## Screening films with (11-20) faces for a given electron affinity

Question: which of 12 films with (11-20) faces has an electron affinity of 2.14 eV, within 0.09 eV? The electron affinity is calculated with PBE+D3(BJ) in Quantum ESPRESSO, one candidate at a time. Relaxation of the structures was done earlier, with PBE. Earlier calculations give the band gap of each candidate:

| candidate | crystal structure | film | band gap (eV) |
|---|---|---|---|
| BaHgO2(11-20) | R-3m | 8.4 Å | 2.2 |
| AlGaPN(11-20) | P3m1 | 7.0 Å | 1.5 |
| Al5As3P2(11-20) | R3m | 8.0 Å | 1.2 |
| Al2O3(11-20) | R-3 | 7.3 Å | 3.6 |
| Al3As2P(11-20) | P3m1 | 8.0 Å | 1.2 |
| MgSiN2(11-20) | R3m | 4.6 Å | 1.3 |
| Ga2SbAs(11-20) | R3m | 8.5 Å | 0.8 |
| Na3BrCl2(11-20) | P-6m2 | 4.0 Å | 4.8 |
| Ga2In2SbAsN2(11-20) | – | 8 Å, Sb at the surface | 0.4 |
| CsKO(11-20) | – | 8 Å, K at the surface | 0.4 |
| AlGaSbP(11-20) | – | 8 Å, Sb at the surface | 1.2 |
| ZnSnN2(11-20) | R3m | 6.8 Å | 0.3 |

For films with (11-20) faces, earlier results indicate that the electron affinity is mostly smaller where the band gap is larger. The search uses this to decide which candidate to try.

1. Run 1 is MgSiN2(11-20). Its electron affinity comes out as 3.77 eV.
2. The result is above the target. Al2O3(11-20) has a larger band gap (3.6 eV) and is tried next. It gives 3.71 eV.
3. Too high. Next is a crystal with a larger band gap, Na3BrCl2(11-20) at 4.8 eV. Result: 2.20 eV.

This is the one that was looked for, with the target of 2.14 eV met.